# On the pressure at which CO2 (Cmce) attains a set band gap

The pressure is to be found at which CO2 (Cmce) has a band gap of 6.98 eV, within 0.01 eV. Calculations are done with EV93 in VASP 6.6.1. Prior to these calculations, all structures had been relaxed with HSE06+D3. The available settings are limited to 0, 0.5, 1 and 2 GPa.

A first run at 1 GPa gives 7.16 eV. Too high. Since one run does not show which way to go, 2 GPa is tried next and gives 7.26 eV. The last step went the wrong way. On the other side, 0.5 GPa gives 7.08 eV. A straight line through the last two runs reaches the target at about -0.33 GPa. The nearest available setting, 0 GPa, gives 6.98 eV. This result lies within the tolerance, so no further runs are needed. Total: four runs.